I was looking for one among 12 point defects in crystals that contain nitrogen with a substitution energy of -0.911 eV, to within 0.200 eV. Each candidate was calculated in turn in VASP using PBE. The table below lists the change in volume per atom of each candidate, taken from earlier calculations.

```
candidate   crystal structure                      defect  change in volume (%)
Hf5C2N3                  C2/m   O-doped, cell of 30 atoms                 0.151
YSc2In2N5                R-3m  Al-doped, cell of 30 atoms                -2.303
TaNbN2                    P-6  Hf-doped, cell of 36 atoms                 0.366
ZrTiN2                   R-3m   P-doped, cell of 28 atoms                 4.096
Si5GeN8                    Pm  In-doped, cell of 28 atoms                 4.893
ZrHf2CN                   R3m   P-doped, cell of 35 atoms                 2.519
Y2Sc3In2N7               Imm2  Zr-doped, cell of 28 atoms                -0.577
InBN2                   P-4m2  Pb-doped, cell of 32 atoms                 1.620
NbN                    I4_1md   S-doped, cell of 36 atoms                 2.381
Al5GaN6                  P31m  Mg-doped, cell of 36 atoms                 1.333
VMo3N4                  P-3m1  Ti-doped, cell of 32 atoms                 0.568
Cu4SnN4                 P-43m   S-doped, cell of 36 atoms                 2.558
```

For point defects in crystals that contain nitrogen, a larger change in volume per atom had mostly gone with a higher substitution energy in earlier results. I chose candidates with that in mind. I started with Al-doped YSc2In2N5, which gave -2.129 eV. Too low, so I moved to a larger change in volume per atom and tried O-doped Hf5C2N3, whose change in volume per atom is 0.151 %. The result was -1.378 eV. A straight line through the last two results put the target at a change in volume per atom of about 1.677 %. Of the crystals left, Pb-doped InBN2 came nearest (1.620 %), and it gave 2.766 eV. Joining the last two results with a straight line gave about 0.317 % for the change in volume per atom needed. I picked Hf-doped TaNbN2 (0.366 %), the nearest one left, and got -0.798 eV. With this crystal inside the tolerance, the search was complete after four runs.